We want to find, among 14 crystals that contain bromine, one whose density is 4.62 g/cm³ to within 0.20 g/cm³. Each candidate is calculated in turn with SevenNet-0+D3(BJ) in SevenNet 0.13.0. We already know the mean atomic mass of every candidate, as the table below shows.

```
candidate        structure  mean atomic mass (u)
CdGeBr6                 R3                  83.1
LiAlBr4               Cmmm                  58.9
BiSbBr6                 C2                 101.3
Cs3Rb3Br2O2           Fmmm                  84.7
LiBr              wurtzite                  43.4
Hf2Ti2BrN4Cl3           Pm                  57.9
Cs2AlInBr2Cl4       I4/mmm                  70.9
Bi4BrCl3O4            Amm2                  90.5
HfTiBrN2Cl              Pm                  61.6
ZrPbBr6               P312                  97.2
NbInP2Br2               Pm                  71.6
AuBiAsBr               R3m                 140.2
CuBr           zinc blende                  71.7
Sc2Br3Cl3               R3                  54.5
```

Earlier results help here. Among crystals that contain bromine, those whose mean atomic mass is higher mostly have a density that is higher, and this guides the choice. The search opens with BiSbBr6, whose density is 4.98 g/cm³. This is too high, so we turn to a crystal with a lower mean atomic mass: ZrPbBr6, with 97.2 u. It gives 4.80 g/cm³. The result agrees with 4.62 g/cm³ within the tolerance, so this is the crystal that was sought.